### Looking through crystals of the NiAs type for the right lattice parameter a

The task here is to pick out, from 11 crystals of the NiAs type, one with a lattice parameter a of 2.88 Å to within 0.06 Å. The lattice parameter a is calculated one crystal after another, using revTPSS in VASP 6.6.1.

The mean atomic mass is already known for each candidate:

```
candidate  mean atomic mass (u)
AlN                          20
HfN                          96
AgSn                        113
WSb                         153
InP                          73
CrS                          42
SiGe                         50
MnSb                         88
SiC                          20
PtSn                        157
CrSb                         87
```

Guide for the choice: in earlier results for crystals of the NiAs type, those with a higher mean atomic mass mostly also have a larger lattice parameter a.

I started with PtSn, which gives a lattice parameter a of 4.11 Å. Too high. Going to a lower mean atomic mass, I picked SiGe (50 u), which gives 3.73 Å. The result is above the target, so the next candidate should have a lower mean atomic mass. AlN has 20 u and comes out at 2.84 Å. This result fits, so this crystal is the answer and the search ends.